Which biaxial strain in the (001) plane brings the in-plane stress of V3Co2RuSi3 (Imm2) to 6.35 GPa within 0.70 GPa? PBEsol runs in VASP decide it. The settings are limited to -2.4, -1.2, +1.2 and +2.4 %.

Start at -1.2 %, giving -3.38 GPa.

So far the value is too low. It is known that more stretching needs more tensile stress, so the next run uses +1.2 % and gives 3.34 GPa.

By a linear estimate the target lies at about +2.3 %. Next run at +2.4 %, the nearest setting: 6.58 GPa.

This lies within tolerance. No further runs are needed.